# Searching crystals of space group Cmcm for a given Young's modulus

We have 11 crystals of space group Cmcm and want the one whose Young's modulus is 117.7 GPa, give or take 10.0 GPa. Using PET-MAD-S 1.6 in UPET, we compute the Young's modulus candidate by candidate.

From earlier calculations we already know the volume per atom of each candidate:

```
candidate,volume per atom (Å³)
Nb2MoN3,10.50
InPbI3,41.62
RbY2CuS4,23.48
Si,21.80
BaSO4,16.87
CsKCl2,35.87
YIn2N3,15.54
NaMgF3,10.86
NbCu,14.82
WSiGe,14.20
CsNaCl2,30.71
```

Earlier results give a guide for crystals of space group Cmcm: when the volume per atom is larger, the Young's modulus is mostly lower.

1. The first candidate, WSiGe, comes out at 361.6 GPa.
2. Above the target, so we choose CsKCl2, whose volume per atom of 35.87 Å³ is larger, and obtain 19.0 GPa.
3. The last two results, joined by a straight line, suggest a volume per atom of about 29.63 Å³. Nearest among the rest is CsNaCl2 with 30.71 Å³, and it comes out at 25.9 GPa.
4. Too low, so we move to a smaller volume per atom and try RbY2CuS4 (23.48 Å³), which gives 88.4 GPa.
5. A linear estimate from the last two results points to a volume per atom of roughly 20.09 Å³. The closest remaining candidate is Si, at 21.80 Å³, which gives 121.5 GPa.

This crystal meets the target, and we stop after five runs.